### Finding a crystal with a target density among crystals that contain tin

Our question is which of 8 crystals that contain tin has a density of 9.846 g/cm³, allowing a tolerance of 0.200 g/cm³. We calculate the density with LDA in SIESTA, one candidate after another. For each candidate the mean atomic mass is known in advance, as the following table shows.

| candidate | structure | mean atomic mass (u) |
|---|---|---|
| InAu2Sn2Pb | R3m | 158.9 |
| Sc2Sn2O7 | C2/m | 39.9 |
| Li8SnO6 | R-3 | 18.0 |
| CuAgAuSn | F-43m | 121.8 |
| TaGeSnC | P3m1 | 96.1 |
| SiGeSn2O8 | Immm | 38.8 |
| GeSnTeS | R3m | 87.8 |
| LiZnAuSn | F-43m | 97.0 |

To choose among the candidates, we rely on earlier results for crystals that contain tin. In those, a higher mean atomic mass has mostly been accompanied by a higher density.

Our first choice is TaGeSnC. Its density turns out to be 8.616 g/cm³.

The result is too low. Following our rule, we turn to CuAgAuSn, which has a higher mean atomic mass of 121.8 u, and obtain 12.262 g/cm³.

From a linear estimate based on the last two results, the target lies at a mean atomic mass of about 104.8 u. Among those left, LiZnAuSn is nearest (97.0 u) and gives 9.778 g/cm³.

This crystal therefore meets the target of 9.846 g/cm³ within the tolerance, and the search stops after three runs.